Which share of Li replaced by Na gives LiH (rock salt) the wanted density

I looked for the share of Li replaced by Na that brings the density of LiH (rock salt) to 0.83 g/cm³, within 0.03 g/cm³, using MS2 in GPAW and trying one setting after another. Bear in mind that the calculations can be set up at 0, 25, 50, 75 and 100 % and at no other settings.

I started at 75 % and got 1.35 g/cm³. This was above the target, but with only one run I could not tell which direction to take, so I tried 25 % next and got 1.04 g/cm³. The change was in the right direction, only too small, so I moved further to 0 %. That gave 0.83 g/cm³. Since this lies within the tolerance, the search was complete after three runs.